We seek a crystal with a work function of 4.81 eV, within 0.05 eV, among 12 films that contain magnesium. Each candidate is calculated in turn with PBEsol, using the unnamed code.

For each candidate, earlier calculations provide the mean nearest-neighbour distance. They are summarised below.

| candidate | crystal structure | film | mean nearest-neighbour distance (Å) |
|---|---|---|---|
| MgCdO2(10-10) | R-3m | 4.5 Å | 2.0017 |
| MgZnCuO3(11-20) | P3m1 | 6.4 Å | 1.8766 |
| MgNi2Ag2(100) | – | 8 Å, Mg at the surface | 2.5604 |
| MgHg2(001) | – | 14 Å, Hg at the surface | 2.9138 |
| TmMg3(111) | Cu3Au type | 5.4 Å | 3.2092 |
| Mg3Cd3Sn2(0001) | – | 10 Å, Cd at the surface | 3.1052 |
| Li4MgHg2Ge(11-20) | R3m | 11.4 Å | 2.7038 |
| MgZn4O5(100) | C2/m | 8.7 Å | 1.9765 |
| Mg2Hf3B10(11-20) | – | 8 Å, Mg at the surface | 1.9522 |
| Li2Mg4CoAu(11-20) | R-3m | 11.3 Å | 2.6663 |
| MgAl2Cu(001) | Cmcm | 7.0 Å | 2.4765 |
| MgAl5(010) | C2/m | 7.3 Å | 2.7900 |

In films that contain magnesium, the work function and the mean nearest-neighbour distance have mostly varied in opposite directions in earlier results. The search relies on this tendency when choosing candidates.

The first candidate is Li2Mg4CoAu(11-20). Its work function comes out as 3.89 eV. The target lies above this value. The next crystal should have a smaller mean nearest-neighbour distance, and Mg2Hf3B10(11-20), at 1.9522 Å, is chosen. Its result is 4.50 eV. The result is below the target. Moving to a smaller mean nearest-neighbour distance leads to MgZnCuO3(11-20), whose mean nearest-neighbour distance is 1.8766 Å. The calculation gives 4.98 eV. The search ends without a match. The results so far and the rule that guided the search put the mean nearest-neighbour distance of the wanted crystal between 1.8766 Å and 1.9522 Å. None of the untried candidates falls in that range. The closest result was that of MgZnCuO3(11-20), at 4.98 eV.